Locating the share of Cd replaced by Zn at which MgCdTe2 (R3m) reaches a target lattice parameter b

We want to find the share of Cd replaced by Zn at which MgCdTe2 (R3m) has a lattice parameter b of 4.521 Å, give or take 0.009 Å. The runs use PBEsol in VASP 6.6.1. We can run the calculation at 0, 33.3, 66.7 and 100 %, and at no other setting.

A first run at 66.7 % yields 4.465 Å. The value is below the target. With only one point we cannot tell the direction, so we try 33.3 % next and get 4.523 Å.

This meets the target of 4.521 Å within the tolerance, so no further runs are needed. An interpolation between the runs suggests that exactly 4.521 Å lies at about 34.5 %.